Sought: a crystal among 11 crystals that contain silicon with a mean nearest-neighbour distance of 2.6386 Å, to within 0.0300 Å. Calculations use PET-OMAD-S in UPET, one candidate after another.

Known for all candidates is the mean atomic mass, listed here:

```
candidate             mean atomic mass (u)
SiGeO4 (P2/c)                        27.45
CoNi2RuSi8 (Cmmm)                    41.84
Si5Ge7N16 (P1)                       31.18
Si3Sn (R3)                           50.74
Ti3VSi3Ge (Pm)                       43.93
Si4GeSn (P-1)                        50.61
BaSrSi4 (I-4m2)                      56.22
ZrNbSi2 (Pmmm)                       60.08
CoNiSiGe (P2_1)                      54.59
Ti3NbSi4 (Pmmm)                      43.61
ZrTi2TaSi4Ge4 (C222)                 64.23
```

Earlier results for crystals that contain silicon link mean atomic mass and mean nearest-neighbour distance: where the mean atomic mass is higher, the mean nearest-neighbour distance is mostly larger. This rule guides the search.

First up is SiGeO4, with a result of 1.7892 Å. That lies below the target. Choosing a higher mean atomic mass leads to ZrNbSi2, at 60.08 u, which gives 2.6546 Å. Its result matches the target of 2.6386 Å within the tolerance, and the search stops after two runs.